### Setting the strain along [0001] under uniaxial stress to obtain a target uniaxial stress for GaIn5N6 (P3m1)

Our question concerns GaIn5N6 (P3m1): what strain along [0001] under uniaxial stress brings its uniaxial stress to -3.450 GPa, give or take 0.400 GPa? To find out, we run PBEsol calculations in VASP. For this task, the runs have been set up at -2.4, -1.2, +1.2 and +2.4 % and at no other settings.

At -1.2 %, where we start, the calculation gives -2.338 GPa.

Since the value is too high and more stretching needs more tensile stress, there is no need to test settings on the other side. The next run, at -2.4 %, produces -4.518 GPa.

At this point the search stops without success: the settings -2.4 % and -1.2 % are adjacent, their results bracket the target of -3.450 GPa, and both lie outside the tolerance. The nearest result belongs to -2.4 % and is -4.518 GPa. A straight line through the two points crosses the target near -1.8 %.